We seek the share of Se replaced by S that brings the lattice parameter a of GaIn3Se4 (Pm) to 6.7249 Å. The tolerance is 0.0100 Å. Calculations use PBE+D3(BJ) in the unnamed plane-wave code. Calculations are available only at 0, 25, 50, 75 and 100 %.

Run one uses 75 % and gives 6.6720 Å. This is too low. One run does not show which way to go. A second run at 50 % gives 6.7299 Å.

The target is reached within the tolerance. In total, two runs were made. An interpolation between the runs places exactly 6.7249 Å at about 52.2 %.